The aim is to find, among 11 crystals of space group P3m1, one whose band gap is 0.7 eV to within 0.1 eV. Each candidate is calculated in turn with G0W0@PBE, using VASP. For the structures, we relied on a prior relaxation with PBEsol.

The table below lists the mean atomic mass of each candidate, which is already known.

| candidate | mean atomic mass (u) |
|---|---|
| AlBSbP | 47.6 |
| Y2AlInN4 | 47.0 |
| Al3Ga2InN6 | 34.9 |
| Al2SbP | 51.7 |
| AlBAs2 | 46.9 |
| ScAlInN3 | 38.1 |
| LaAlInN3 | 53.8 |
| ScGaSb2 | 89.5 |
| Cd2H2BrClO2 | 46.8 |
| YAlInN3 | 45.5 |
| AlIn2Sb3 | 103.7 |

In earlier results for crystals of space group P3m1, the ones whose mean atomic mass is higher mostly have a band gap that is smaller, so the mean atomic mass is a useful guide here.

1. The search begins with Cd2H2BrClO2. Its band gap is 3.5 eV.
2. Being too high, this points towards a higher mean atomic mass. The candidate AlIn2Sb3, with a mean atomic mass of 103.7 u, gives 0.7 eV.

So this is the one, and no further candidates need checking.